The task is to find, among 9 films that contain oxygen, one with an ionisation energy of 7.14 eV ± 0.09 eV. Candidates are calculated one after another with PW91 in SIESTA. Structural relaxation was not part of these runs. It had been done before, with PBEsol. Before the search starts, the band gap of the candidates is already available from earlier calculations. The values are collected here.

| candidate | crystal structure | film | band gap (eV) |
|---|---|---|---|
| YNbO4(001) | P2/c | 10.5 Å | 3.439 |
| NaClO4(001) | Cmcm | 3.6 Å | 5.681 |
| MnO2(001) | Pnma | 9.3 Å | 0.449 |
| V2Zn2O7(110) | C2/m | 5.0 Å | 2.425 |
| HfSO(001) | P2_13 | 8.5 Å | 2.134 |
| AlInSi2O7(001) | – | 9 Å, In at the surface | 2.194 |
| K4IrO4(100) | I4/m | 7.8 Å | 0.324 |
| In2O3(100) | C2/m | 5.8 Å | 0.836 |
| Pb3Se2C3O7(010) | – | 8 Å, Se at the surface | 1.697 |

For films that contain oxygen, earlier results suggest that the band gap and the ionisation energy mostly rise together. Candidates with a larger band gap are therefore expected to have a higher ionisation energy.

1. Starting with MnO2(001), the calculated ionisation energy is 6.41 eV.
2. The result lies below the target, which points to a larger band gap. The next candidate is In2O3(100), with 0.836 eV, and it gives 6.36 eV.
3. This runs against the rule of thumb: the result for In2O3(100) lies further from the target. The band gap is therefore not the only thing that matters, and the search proceeds. Since the value is too low, the next crystal should have a larger band gap. The choice is Pb3Se2C3O7(010), at 1.697 eV, and it yields 4.96 eV.
4. Pb3Se2C3O7(010) takes the value further from the target, not closer, which shows that the band gap is only part of the picture. The search carries on. Since the value is too low, the next crystal should have a larger band gap. The choice is YNbO4(001), at 3.439 eV, and it yields 7.07 eV.

This value satisfies the tolerance, and the search among the crystals stops with this one.